Ta3VO10 (Pm): band gap against strain along [010] under uniaxial stress

At which strain along [010] under uniaxial stress does the band gap of Ta3VO10 (Pm) reach 1.502 eV, within 0.007 eV? Calculations with PBE in VASP 6.6.1 answer this. We can run the calculation at -3, -2, -1 and 0 % only.

The calculation at 0 % comes first. It gives 1.409 eV.

The first run sat at an end of the range. Its value was too low. So only the settings on one side are left. We try −2 % next and get 1.503 eV.

This meets the target 1.502 eV. No further runs are needed.